Finding a wanted electron affinity among films with (11-20) faces

The task is to find which of 14 films with (11-20) faces has an electron affinity of 2.51 eV, within 0.10 eV. The electron affinity is calculated for one candidate at a time, with HSE03 in VASP 6.6.1. Before these calculations, the structures had been relaxed with PBE. The table below shows the band gap for each candidate. These values come from earlier calculations.

| candidate | crystal structure | film | band gap (eV) |
|---|---|---|---|
| AlInP2(11-20) | – | 8 Å, P at the surface | 2.0 |
| TiSiC2(11-20) | R3m | 8.0 Å | 1.2 |
| Si3Sn(11-20) | P3m1 | 8.1 Å, H-capped | 2.0 |
| Pb5TeS4(11-20) | R-3m | 4.3 Å | 2.1 |
| AlBN2(11-20) | R3m | 5.7 Å | 3.3 |
| MgSnN2(11-20) | P3m1 | 5.2 Å | 0.9 |
| CdZnS2(11-20) | R3m | 8.0 Å | 2.8 |
| CdHgTeSe(11-20) | – | 9 Å, Te at the surface | 1.7 |
| AlN(11-20) | wurtzite | 4.7 Å | 3.0 |
| AlIn2Sb2As(11-20) | P3m1 | 9.0 Å | 1.3 |
| AlInSbAs(11-20) | R3m | 8.8 Å | 1.4 |
| Be3Se2O(11-20) | – | 11 Å, O at the surface | 3.9 |
| LaAuO2(11-20) | R-3m | 5.8 Å | 2.9 |
| SiC(11-20) | P-6m2 | 6.2 Å | 1.2 |

Earlier results for films with (11-20) faces show a trend. Those with a larger band gap mostly have a smaller electron affinity. This guides the choice. The rule applies only to films with (11-20) faces.

The opening candidate is Si3Sn(11-20), with a result of 3.07 eV.

The result is too high. Next comes CdZnS2(11-20), with a larger band gap of 2.8 eV. Its value is 3.79 eV.

For CdZnS2(11-20), the value went the wrong way. The rule of thumb failed here. The band gap alone does not decide. The search continues. Since the value is too high, the next crystal should have a larger band gap. The choice is AlBN2(11-20), at 3.3 eV, and it yields 2.54 eV.

This is the crystal sought. The search is complete.